Matching a wanted ionisation energy across films with (11-20) faces

Which of 13 films with (11-20) faces has an ionisation energy of 4.384 eV, within 0.060 eV? The ionisation energy is calculated with HSE06 in the unnamed code, one candidate at a time. The structures used here come from an earlier relaxation with r2SCAN. From earlier calculations, the candidates have the following band gaps:

| candidate | crystal structure | film | band gap (eV) |
|---|---|---|---|
| In4CdSb4S(11-20) | R3m | 6.8 Å | 0.95 |
| CuGeAsSe(11-20) | R3m | 7.9 Å | 0.91 |
| Hg3TeS2(11-20) | P3m1 | 8.8 Å | 1.43 |
| Al3GaP2N2(11-20) | P3m1 | 3.5 Å | 3.58 |
| AlGaIn3Sb5(11-20) | R3m | 9.0 Å | 1.30 |
| Sc2BiP(11-20) | P6_3/mmc | 5.7 Å | 0.35 |
| CaRu2O6(11-20) | P-31m | 5.2 Å | 0.73 |
| ScInN2(11-20) | R-3m | 14.8 Å | 1.46 |
| Zr2TaSiC4(11-20) | P3m1 | 6.8 Å | 0.44 |
| Ga2In3As3P2(11-20) | R3m | 8.2 Å | 1.81 |
| Ga3InSb2As2(11-20) | P3m1 | 10.7 Å | 1.18 |
| GaAlN2(11-20) | R3m | 4.7 Å | 2.55 |
| Si2GeSn(11-20) | R3m | 4.1 Å, H-capped | 2.74 |

Earlier results hold a useful trend for films with (11-20) faces. Their ionisation energies mostly rise with their band gaps, so a larger band gap points to a higher ionisation energy, and this guides the choice.

The first candidate is Al3GaP2N2(11-20), with an ionisation energy of 6.405 eV. Above the target: the next choice is In4CdSb4S(11-20), with a smaller band gap of 0.95 eV, giving 5.088 eV. The value exceeds the target. A crystal with a smaller band gap is next, Sc2BiP(11-20) with 0.35 eV, and it gives 4.408 eV. This is the crystal sought. It was found after three runs.